Sc2TiBiO6 (R32): vary pressure until the lattice parameter c is 14.0055 Å (tolerance 0.0200 Å). Calculated with PBE using VASP. Runs are available only at 0, 2, 4 and 6 GPa.

Start at 0 GPa. Result: 14.1528 Å. The result is too high, and pressure usually shortens the lattice parameters. That points to 4 GPa, which was run next and gives 13.8567 Å. Estimate by straight line: 2.0 GPa. Next run at 2 GPa: 13.9972 Å. The result is close enough to 14.0055 Å. Search ends.